## Films that contain barium: selection by electron affinity

The aim is to find which of 13 films that contain barium has an electron affinity of 3.2 eV, within 0.1 eV. The electron affinity is calculated with PBE in VASP, one candidate at a time. From earlier calculations, the band gap is known for every candidate. The values are shown below.

\begin{tabular}{lrrr}
\hline
candidate & crystal structure & film & band gap (eV) \\
\hline
BaSrF4(100) & Pmn2\_1 & 6.0 Å & 5.86 \\
Ba3Cd2Sb4(010) & C2/m & 4.9 Å & 0.52 \\
BaTe(110) & rock salt & 17.5 Å & 1.31 \\
BaSrCl4(110) & – & 10 Å, Sr at the surface & 4.56 \\
Ba6SiGeI4(010) & Fdd2 & 3.6 Å & 0.51 \\
Ba2AgAuBi2(11-20) & P-6m2 & 10.0 Å & 0.32 \\
BaCd2BiSb(11-20) & P3m1 & 9.9 Å & 0.41 \\
BaZrS3(001) & Pnma & 7.0 Å & 1.70 \\
BaSnS2(010) & P2\_1/c & 12.5 Å & 1.86 \\
BaSrCl2F2(110) & Imma & 4.3 Å & 5.52 \\
Ba3BiN(10-10) & P6\_3/mmc & 20.2 Å & 0.46 \\
BaAg2SnSe4(001) & I222 & 4.3 Å & 1.54 \\
BaCaGa4P4(11-20) & P-3m1 & 3.9 Å & 0.71 \\
\hline
\end{tabular}

Earlier results for films that contain barium indicate that the band gap and the electron affinity mostly move in opposite directions. Candidates with a larger band gap are therefore expected to have a smaller electron affinity.

The first calculation is made for BaTe(110) and yields 2.6 eV.

The value falls short of the target. The next choice is Ba2AgAuBi2(11-20), which has a smaller band gap of 0.32 eV, and the calculation gives 3.2 eV.

This crystal meets the target of 3.2 eV within the tolerance, and the search ends after two runs.